Runs with MACE-MPA-0 in MACE 0.3.16 were used to locate the strain along [100] under uniaxial stress at which the volume per atom of Ba2Sn3PbO9 (P4/mmm) equals 14.479 Å³ to within 0.010 Å³. The set of possible settings is fixed: 0, +1, +2 and +3 %.

At +1 %, the first calculation gives 14.512 Å³.

So far the value is too high. The next setting follows from the fact that stretching a crystal usually gives it more volume, which points to 0 %. Its result is 14.438 Å³.

No available setting hits 14.479 Å³ within the tolerance. The target falls between 0 % and +1 %, and of these +1 % comes closest with 14.512 Å³. Linear interpolation between them puts the target at roughly +0.6 %.